The question here is which of 12 crystals of four elements has a mean nearest-neighbour distance of 2.042 Å, within 0.040 Å. The mean nearest-neighbour distance is calculated for one candidate at a time with PET-MAD-S 1.6 in UPET 0.3.1. The following table lists the known mean atomic mass of each candidate.

| candidate | mean atomic mass (u) |
|---|---|
| MgGeSeS (R3m) | 52 |
| CdHgPF (P-6m2) | 91 |
| GaInGeS4 (I-4m2) | 55 |
| MgTiCu2Te4 (I-4) | 89 |
| Al3GaIn2P6 (P31m) | 47 |
| TaSiSnC (P3m1) | 85 |
| ZnAg2SnS4 (I-42m) | 66 |
| ScAlGaN3 (C2/c) | 31 |
| Ta2NbV3N6 (P31m) | 58 |
| Li2In2SeS3 (C2) | 52 |
| Sn3PbTe2Se2 (I4/mmm) | 122 |
| Pb6Te3Se2S (C2/m) | 151 |

Among crystals of four elements, earlier results show that those with a higher mean atomic mass mostly have a larger mean nearest-neighbour distance. This guides the choice of the next candidate. Beginning with Pb6Te3Se2S, the workflow obtains a mean nearest-neighbour distance of 3.116 Å. This is too high, so the next candidate should have a lower mean atomic mass. The choice is Al3GaIn2P6, whose mean atomic mass is 47 u, and it gives 2.391 Å. Since the result lies above the target, a crystal with a lower mean atomic mass is taken next: ScAlGaN3, at 31 u, which gives 2.065 Å. With this value the crystal meets the requirement, and no further candidates need to be calculated.